The target is a maximum atomic spin moment of 1.67 μB, within 0.08 μB. The candidates are 9 films that contain cobalt. Each run uses PBE in CP2K on one candidate. Earlier calculations give the density of states near the Fermi level for every candidate. They are listed below.

```
candidate	crystal structure	film	DOS within 0.2 eV of the Fermi level (states/eV per atom)
CoMoSi(110)	half-Heusler	5.9 Å	0.611
AlCo(100)	Pmmn	5.4 Å	0.560
CoRuSi2(100)	P2_1	9.2 Å	0.501
Co2Pd(110)	I4/mmm	3.7 Å	1.123
CoCu(100)	C2/m	4.1 Å	0.942
CoNiSi2(110)	Pmm2	6.6 Å	0.605
Al3CoNi2(010)	Cmmm	6.1 Å	0.501
MnCoB2(100)	Pmn2_1	6.0 Å	0.516
CoTe2(001)	Pnnm	5.9 Å	0.506
```

Among films that contain cobalt, a higher density of states near the Fermi level mostly goes with a larger maximum atomic spin moment. The search uses this to pick candidates.

Candidate 1 is Al3CoNi2(010), with a maximum atomic spin moment of 0.00 μB. This result is too low. A crystal with a higher density of states near the Fermi level is therefore next. This is CoCu(100), with a density of states near the Fermi level of 0.942 states/eV per atom. It gives 1.87 μB. Too high a value calls for a lower density of states near the Fermi level. The next candidate is CoMoSi(110), at 0.611 states/eV per atom. The result is 0.00 μB. This search found no crystal that meets the target of 1.67 μB. After three runs, the expected density of states near the Fermi level lies between 0.611 states/eV per atom and 0.942 states/eV per atom. None of the candidates not yet tried has a value there. The closest result came from CoCu(100), at 1.87 μB.